Calculations with the chgnet package at the CHGNet 0.3.0 level are applied to 12 crystals that contain calcium, one at a time, to find a crystal whose mean nearest-neighbour distance is 2.44 Å within 0.03 Å. For all candidates the mean atomic mass is available in advance, as the following table shows.

```
candidate,mean atomic mass (u)
CaFe2As2 (I4/mmm),60
CaMg9Co2 (P6/mmm),31
Ca2ScVO6 (I4/m),27
CaTiSeO2 (Amm2),40
CaBr2 (fluorite),67
CaCd2As2 (P-3m1),83
Ca6TiO8 (Fm-3m),28
SrCaCu2O4 (I4/mmm),40
CaBe2As2 (P-3m1),42
Ca4Sb2O (I4/mmm),60
CaMn2Ge2 (I4/mmm),59
Sr2CaMoO6 (Fm-3m),41
```

For crystals that contain calcium, earlier results show that the mean atomic mass and the mean nearest-neighbour distance mostly rise together, with a higher mean atomic mass usually coinciding with a larger mean nearest-neighbour distance, and the search made use of this. The first calculation, for CaTiSeO2, returns 2.18 Å. As the result falls short of the target, the search turns to a crystal with a higher mean atomic mass, namely CaMn2Ge2 (59 u), and obtains 2.58 Å. As the result exceeds the target, the search turns to a crystal with a lower mean atomic mass, namely CaBe2As2 (42 u), and obtains 2.42 Å. This crystal is therefore the one that was sought, and the search ended there.